## Search of crystals that contain niobium for a given maximum zone-centre phonon frequency without LO shift

Which of 12 crystals that contain niobium has a maximum zone-centre phonon frequency without LO shift of 608 cm⁻¹, within 20 cm⁻¹? The maximum zone-centre phonon frequency without LO shift is calculated with r2SCAN in the unnamed code, one candidate at a time. For each candidate, the bulk modulus from earlier calculations is as follows.

| candidate | structure | bulk modulus (GPa) |
|---|---|---|
| ZrTaNb2N4 | P-6m2 | 317.3 |
| Nb2Mo | P-3m1 | 200.8 |
| Nb2SiC | P-6m2 | 209.7 |
| ZrHfNb2N4 | P-6m2 | 295.6 |
| NbWSi4 | Cmmm | 206.1 |
| NbCo6Mo | P-6m2 | 276.8 |
| TaNbC | P-3m1 | 253.0 |
| Nb2AsP | P-6m2 | 179.7 |
| NbAl5 | P6_322 | 116.2 |
| HfTaNb2N4 | P-6m2 | 322.4 |
| NbWMo2 | Heusler | 261.5 |
| Ta3NbC4 | Pm-3m | 333.4 |

The choice is guided by earlier results for crystals that contain niobium: where the bulk modulus is higher, the maximum zone-centre phonon frequency without LO shift is mostly higher as well.

1. Starting with HfTaNb2N4 gives 658 cm⁻¹.
2. To bring the value down, ZrHfNb2N4 with a lower bulk modulus (295.6 GPa) is calculated next: 643 cm⁻¹.
3. A straight line through the last two results puts the target at a bulk modulus of about 233.1 GPa. Of those left, TaNbC comes nearest (253.0 GPa) and gives 630 cm⁻¹.
4. The last two results, joined by a straight line, reach the target at a bulk modulus of about 180.9 GPa. Of the remaining crystals, Nb2AsP with 179.7 GPa is closest. It gives 352 cm⁻¹.
5. Too low, hence a higher bulk modulus. Nb2SiC, at 209.7 GPa, gives 618 cm⁻¹.

This crystal meets the target 608 cm⁻¹ within the tolerance and ends the search after five runs.